The question in this section is which of 9 crystals of space group P-43m has a density of 4.83 g/cm³, to within 0.10 g/cm³. The density was calculated one candidate at a time with LDA in Quantum ESPRESSO 7.5.

For each candidate, the known mean atomic mass is shown in the table below.

```
candidate  mean atomic mass (u)
Li2Zn3Te4                 80.05
Zn4SiIBr3                 72.91
ScAl3N4                   22.74
ScB3N4                    16.68
ZnCd3S4                   66.36
BeCd3Te4                 107.08
Al4P3N                    26.86
Al4AsP3                   34.47
ScGa3N4                   38.77
```

The choice of candidates was guided by earlier results for crystals of space group P-43m, in which a higher mean atomic mass is mostly accompanied by a higher density.

For the first candidate, BeCd3Te4, the density is 6.01 g/cm³. As this is too high, a crystal with a lower mean atomic mass was needed, and Li2Zn3Te4, at 80.05 u, gives 5.33 g/cm³. The last two results give a linear estimate of about 60.17 u for the mean atomic mass. Among those left, ZnCd3S4 comes nearest at 66.36 u, and its result is 4.89 g/cm³. The result is within the tolerance of the target, which means this is the crystal being looked for. The search took three runs.